# The density of states near the Fermi level of sheets that contain rhenium and a search for a chosen value

I tried to identify which of 10 sheets that contain rhenium has a density of states near the Fermi level matching 0.535 states/eV per atom within 0.008 states/eV per atom. For this I ran rev-vdW-DF2 calculations in VASP 6.6.1, one candidate at a time. Earlier calculations give the mean nearest-neighbour distance for every candidate. I list them below.

```
candidate           form  mean nearest-neighbour distance (Å)
ReWO6       single layer                               1.8172
ReMoSe4         2 layers                               2.5217
ReWS4           2 layers                               2.3989
ReTeSe      single layer                               2.6036
ReMo2Se3S3      2 layers                               2.4426
ReWMoS6         2 layers                               2.3951
ReMoS4      single layer                               2.3876
ReW2S6      single layer                               2.4116
ReWMo2S8        2 layers                               2.4073
ReSnS4      single layer                               2.3118
```

Earlier results for sheets that contain rhenium show that those with a larger mean nearest-neighbour distance mostly have a higher density of states near the Fermi level. I used this to guide my choice.

The search started with ReTeSe, whose density of states near the Fermi level turned out to be 0.696 states/eV per atom.

The value was too high. I therefore picked ReSnS4, with a smaller mean nearest-neighbour distance of 2.3118 Å, and got 0.421 states/eV per atom.

From a linear estimate based on the last two results, the target should lie near a mean nearest-neighbour distance of 2.4328 Å. The closest remaining candidate was ReMo2Se3S3, at 2.4426 Å, which gave 0.624 states/eV per atom.

A linear estimate from the last two results pointed to a mean nearest-neighbour distance of about 2.3853 Å. I picked ReMoS4, with 2.3876 Å, as the closest remaining crystal and obtained 0.534 states/eV per atom.

So this is the crystal I was searching for, and I stopped at this point.